### Screening films that contain phosphorus for a wanted value of ionisation energy

Here I look among 11 films that contain phosphorus for one with an ionisation energy of 5.989 eV within 0.050 eV, calculating each candidate in turn with HSEsol in VASP. I took the crystal structures from earlier relaxations with PBEsol. Earlier calculations give the band gap of each candidate, as listed below.

\begin{tabular}{lrrr}
\hline
candidate & crystal structure & film & band gap (eV) \\
\hline
Al2PN(11-20) & P3m1 & 3.5 Å & 3.56 \\
Ge15P2N18(0001) & – & 8 Å, P at the surface & 2.10 \\
In3As2P(110) & C222\_1 & 5.7 Å & 1.68 \\
In2AsP(110) & – & 9 Å, P at the surface & 1.54 \\
In4AsPN2(100) & – & 8 Å, As at the surface & 1.59 \\
AlGaPN(11-20) & P3m1 & 3.5 Å & 3.31 \\
Al4SbAs2P(11-20) & R3m & 4.1 Å & 2.51 \\
LiCrPBr(11-20) & P3m1 & 5.3 Å & 1.24 \\
Al5As2P3(100) & Imm2 & 5.9 Å & 0.88 \\
PaSbP(100) & – & 9 Å, P at the surface & 0.35 \\
In20As3P15N2(11-20) & – & 10 Å, N at the surface & 1.39 \\
\hline
\end{tabular}

Among films that contain phosphorus, a larger band gap has mostly gone with a higher ionisation energy in earlier results, and this guides my choice.

I begin with AlGaPN(11-20) and get an ionisation energy of 6.289 eV. Too high. I move to a smaller band gap and choose Al4SbAs2P(11-20) (2.51 eV), which gives 6.080 eV. A straight line through the last two results puts the target at a band gap of about 2.16 eV. Of the crystals left, Ge15P2N18(0001) comes nearest (2.10 eV), and it gives 6.606 eV. Contrary to the rule of thumb, Ge15P2N18(0001) brings me further from the target. I note that the band gap is not all that counts and carry on. To bring the value down I need a smaller band gap, so I calculate Al5As2P3(100) (0.88 eV) and find 5.964 eV. This crystal is the answer, and I need no further candidates.